The task is to pick out, among 11 films with (0001) faces, one with an ionisation energy of 5.0 eV, within 0.1 eV. Each candidate is calculated in turn with HSE06@PBE in GPAW. The crystal structures used here had previously been brought to equilibrium with PBEsol.

Each candidate's band gap has been calculated before, and those values are collected below.

\begin{tabular}{lrrr}
\hline
candidate & crystal structure & film & band gap (eV) \\
\hline
SiSn(0001) & P6\_3/mmc & 6.9 Å, H-capped & 1.32 \\
La2O3(0001) & P-3m1 & 18.1 Å & 5.65 \\
Si3N4(0001) & P6\_3/m & 7.3 Å & 3.35 \\
Lu2S3(0001) & R-3c & 9.0 Å & 3.52 \\
SiO2(0001) & P3\_121 & 12.7 Å & 5.69 \\
Rh2O3(0001) & R-3c & 9.2 Å & 1.68 \\
Rb3Sb(0001) & P6\_3/mmc & 5.6 Å & 0.77 \\
In2O3(0001) & R-3c & 7.2 Å & 3.01 \\
Y3GaO6(0001) & – & 10 Å, Ga at the surface & 5.52 \\
Al2O3(0001) & – & 9 Å, Al at the surface & 6.53 \\
Y2O3(0001) & R-3c & 7.5 Å & 4.28 \\
\hline
\end{tabular}

The choice is guided by a trend seen in earlier results for films with (0001) faces: those with a larger band gap mostly have a higher ionisation energy as well.

The calculation begins with Rb3Sb(0001) and returns 2.4 eV. The result falls short, which calls for a crystal with a larger band gap. The choice falls on Si3N4(0001), at 3.35 eV, and the calculation gives 6.7 eV. Following a straight line through the last two points leads to a band gap of about 2.33 eV. The best match left is Rh2O3(0001), with 1.68 eV, and the calculation returns 6.0 eV. Being too high, the result points towards a smaller band gap, so SiSn(0001) is tried next. Its band gap is 1.32 eV, and it yields 5.0 eV. That is within the tolerance, so this crystal is the one the search was looking for, found after four runs.